Which of the 14 sheets that contain hafnium has a work function of 4.77 eV, give or take 0.04 eV? I checked one candidate at a time with PBE+D3(BJ) calculations in GPAW. I have listed the mean nearest-neighbour distance for every candidate below, as known from earlier calculations.

| candidate | form | mean nearest-neighbour distance (Å) |
|---|---|---|
| Hf3TaSe5S3 | 2 layers | 2.5622 |
| HfTiSe2S2 | single layer | 2.4990 |
| HfSnSe2S2 | single layer | 2.6119 |
| Hf2VSe6 | single layer | 2.5935 |
| HfTiTe2Se2 | single layer | 2.6635 |
| Hf2VS6 | 2 layers | 2.4529 |
| Hf3SnSe8 | single layer | 2.6862 |
| HfTe2 | 3 layers | 2.8722 |
| ZrHfAs2Br2 | 2 layers | 2.6756 |
| HfVS4 | 2 layers | 2.4144 |
| HfNb3S8 | 2 layers | 2.4788 |
| ZrHf2TaSe8 | 2 layers | 2.6366 |
| HfTe5 | 2 layers | 2.8929 |
| ZrHfTiSe6 | 2 layers | 2.5974 |

For sheets that contain hafnium, previous results suggest that the mean nearest-neighbour distance and the work function mostly move in opposite directions. Candidates with a larger mean nearest-neighbour distance should therefore have a smaller work function, and I chose on that basis.

Starting with Hf2VSe6, I got a work function of 5.43 eV.

To bring the value down, I chose HfTe2, with a larger mean nearest-neighbour distance of 2.8722 Å, and it gave 4.75 eV.

This one fits, and the search ended after two runs.